At which pressure does the minimum direct gap of CaCN2 (R-3m) reach 4.322 eV, within 0.030 eV? We answer this with r2SCAN calculations in VASP. We can only run the calculation at the following settings: 0, 5, 10 and 20 GPa.

We start at 0 GPa and obtain 4.837 eV.

With the first run at one end of the range giving too high a value, the search can only continue toward the other end. The next step is 10 GPa, which yields 4.606 eV.

From the last two runs, a straight line suggests 22.3 GPa. We take the nearest available setting, 20 GPa, and obtain 4.320 eV.

Since this lies within the tolerance, we stop here.